Setting the in-plane stress of CaZnO2 (P-4m2) by varying the biaxial strain in the (001) plane

For CaZnO2 (P-4m2), we look for the biaxial strain in the (001) plane that brings the in-plane stress to 3.060 GPa, within 0.200 GPa. The runs are done with MACE-MPA-0+D3(BJ) in MACE. Runs can only be done at -1.5, -0.75, +0.75 and +1.5 %. Nothing in between is available.

We start at +0.75 % and obtain 1.159 GPa. The value so far is too low. Since more stretching needs more tensile stress, the next run moves to +1.5 %, which gives 3.012 GPa. That is close enough to the target of 3.060 GPa, so the search stops here after two runs.